For AlAs (zinc blende), the pressure that gives a density of 4.3 g/cm³, within 0.1 g/cm³, is sought with GFN1-xTB calculations in tblite. The search is limited to runs at 0, 2, 4 and 8 GPa.

The first run, at 0 GPa, gives 3.9 g/cm³. The value so far is too low. Since pressure raises the density, the next run uses 2 GPa, which gives 4.0 g/cm³. The last two runs, joined by a straight line, point to about 8.0 GPa. 8 GPa is the closest available and gives 4.3 g/cm³. That meets the target of 4.3 g/cm³ within tolerance. The search stops here, after three runs.